## Finding the share of Sb replaced by P that gives AlSb (zinc blende) a chosen volume per atom

My aim was to find the share of Sb replaced by P for which the volume per atom of AlSb (zinc blende) comes to 20.8 Å³ with an accuracy of 0.5 Å³. I did this with r2SCAN in VASP 6.6.1. The settings available to me were 0, 25, 50, 75 and 100 %, and no others.

I started at 75 % and got 22.5 Å³. Since the result was too high and a single run did not show the direction, I ran a second calculation at 50 %, which gave 24.7 Å³. A straight line through the last two runs reaches the target at about 94 %. The nearest setting I could use was 100 %, and it gave 20.5 Å³. Since this lies within the tolerance, I took it as the final result and stopped.

For reference, the table gives each of these runs in the sequence I ran them.

```
share replaced (%)  volume per atom (Å³)
75                                  22.5
50                                  24.7
100                                 20.5
```